### Locating the biaxial strain in the (100) plane that gives Si3GeO8 (C2/m) a chosen volume per atom

For Si3GeO8 (C2/m), the question is which biaxial strain in the (100) plane gives a volume per atom of 8.710 Å³, to within 0.008 Å³. It is answered with rigid-ion Morse calculations in LAMMPS 22 Jul 2025. The available settings are limited to -0.5, 0, +0.5 and +1 %.

First run: 8.662 Å³ at +0.5 %.

Because stretching a crystal usually gives it more volume, a value that is too low points towards +1 %. That setting yields 8.713 Å³.

That is close enough to 8.710 Å³, and the search finishes here.

Interpolation between the runs puts exactly 8.710 Å³ at about +0.971 %.